The aim was to find the strain along [001] under uniaxial stress that brings the transverse strain of SiGe2SnO8 (C2/m) to 0.159 %, within 0.030 %. The calculations used MACE-MPA-0 in MACE 0.3.16. Runs can be performed at -1, -0.5, +0.5 and +1 %, and at no other setting.

The first run, at +0.5 %, gave -0.151 %. So far the result is too low. It is known that a crystal that is stretched in one direction usually shrinks across it. The search therefore moves to -1 %. There the value is 0.314 %. The last two runs define a straight line that meets the target at roughly -0.50 %. The nearest setting we could use was -0.5 %, and it gave 0.155 %. This lies within the tolerance of the target value. No further runs are needed.

The table that follows reports each run in the order of calculation.

```
strain (%)	transverse strain (%)
0.5	-0.151
-1	0.314
-0.5	0.155
```